Task: find the biaxial strain in the (0001) plane that gave AlGa5N6 (R3) a density of 5.712 g/cm³, to within 0.010 g/cm³. The calculations were done with PET-OMat-S in UPET. Runs could be carried out only at -2.4, -1.6, -0.8 and 0 %, so the search was restricted to these settings.

The search started with a run at 0 %, which gave 5.501 g/cm³. The result so far was too low. Since stretching a crystal usually lowers its density, the next run used -0.8 %, which gave 5.574 g/cm³.

The linear estimate from the last two runs was about -2.31 %. The closest setting available was -2.4 %, and it gave 5.719 g/cm³. With the result inside the tolerance around the target of 5.712 g/cm³, the search finished after three runs.